Search over share of Zn replaced by Be for a prescribed density of ZnTe (zinc blende)

Using VASP with PBEsol, we determined which share of Zn replaced by Be brings the density of ZnTe (zinc blende) to 5.744 g/cm³, allowing a deviation of 0.030 g/cm³. Runs are available at 0, 25, 50, 75 and 100 % and at no other settings.

The initial setting of 25 % results in 5.625 g/cm³. This is too low, and since a single run does not indicate which direction to take, a second run was performed at 50 %. It gives 5.486 g/cm³.

A straight line through the last two runs reaches the target at about 4 %. The nearest available setting is 0 %, which gives 5.736 g/cm³. This meets the target within the tolerance, and the search is therefore complete.